**Biaxial strain in the (001) plane needed for a chosen effective hole mass in ZrHf2S6 (C2/m)**

Which biaxial strain in the (001) plane brings the effective hole mass of ZrHf2S6 (C2/m) to 0.660 mₑ? We accept results within 0.006 mₑ. Each run is done with VASP at the PBE+D3(BJ) level. Runs can be done at -3, -1.5, 0, +1.5 and +3 % and nowhere else. Any answer has to come from one of these settings.

The first run, at 0 %, gives 0.639 mₑ. We are below the target. With one point the direction is unclear, so the next run is at -1.5 %. It yields 0.615 mₑ. A straight line through the last two runs reaches the target at about +1.3 %. The nearest available setting is +1.5 %, which gives 0.671 mₑ. None of the available settings hits the target of 0.660 mₑ. It sits between the results for the adjacent settings 0 % and +1.5 %. Both are outside the tolerance. Of the two, +1.5 % is closer, with 0.671 mₑ. Linear interpolation reaches the target at about +1.0 %.